The task is to find, among 15 point defects in crystals that contain tin, a crystal with a maximum gap near the Fermi level of 0.58 eV, within 0.10 eV. We calculate the maximum gap near the Fermi level for one candidate after another, with PBE in VASP 6.6.1.

The following table gives the distance to the site's neighbours for each candidate, as obtained in earlier calculations.

\begin{tabular}{lrrr}
\hline
candidate & crystal structure & defect & mean distance to neighbours (Å) \\
\hline
SnS2 & Fd-3m & Se-doped, cell of 24 atoms & 2.7194 \\
TiNiSn & I-4m2 & 12.5\% Nb, +0.75\% biaxial strain in the (001) plane & 2.5732 \\
Mg4Si3SnN8 & C2 & Ge-doped, cell of 32 atoms & 1.9032 \\
SnC & wurtzite & Ga-doped, −0.75\% biaxial strain in the (0001) plane, cell of 36 atoms & 2.0925 \\
Ba2ZrSnO6 & Fm-3m & V-doped, cell of 40 atoms & 2.0072 \\
Cu2ZnSnS4 & I-4 & Mg-doped, cell of 32 atoms & 2.4556 \\
SnBiSbTe4 & – & I-doped, sheet, cell of 28 atoms & 3.3655 \\
CaSc2SnO6 & R3 & Zn-doped, cell of 40 atoms & 2.1660 \\
Si5SnC6 & Cm & Al-doped, cell of 48 atoms & 2.0172 \\
Ba2SnS4 & P2\_1/c & As-doped, cell of 28 atoms & 2.6086 \\
MgSn2O3 & P2\_1/m & Sb-doped, cell of 24 atoms & 2.1236 \\
ZnSnO3 & C2/m & 25\% Ga & 2.0464 \\
Zn2GeSnO6 & R3 & In-doped, cell of 40 atoms & 2.1560 \\
CaSiSnO5 & C2/c & Ge-doped, cell of 32 atoms & 1.9450 \\
CaSnB2O6 & R-3 & Ga-doped, cell of 40 atoms & 2.0312 \\
\hline
\end{tabular}

The choice is guided by what earlier results show for point defects in crystals that contain tin. Within this group, a larger distance to the site's neighbours mostly comes with a smaller maximum gap near the Fermi level.

The calculation for Ga-doped CaSnB2O6 comes first and gives 3.66 eV.

We are above the target, and a crystal with a larger distance to the site's neighbours comes next: I-doped SnBiSbTe4, at 3.3655 Å. Its result is 0.61 eV.

This is close enough to the target, so we have found the crystal in question.